Using SevenNet with SevenNet-0, we search for the strain along [100] under uniaxial stress that brings the density of Co3Pd (Imm2) to 9.73 g/cm³ within 0.01 g/cm³. Calculations are available only at -3, -2, -1 and 0 %.

A first calculation at 0 % yields 9.62 g/cm³. With the value too low, the next step follows from physics: stretching a crystal usually lowers its density. Hence −1 %, giving 9.65 g/cm³. From a straight line through the last two points, the target lies near −3.7 %. The run at −3 %, closest to it, yields 9.73 g/cm³. The result lies within tolerance, so the search stops after three runs.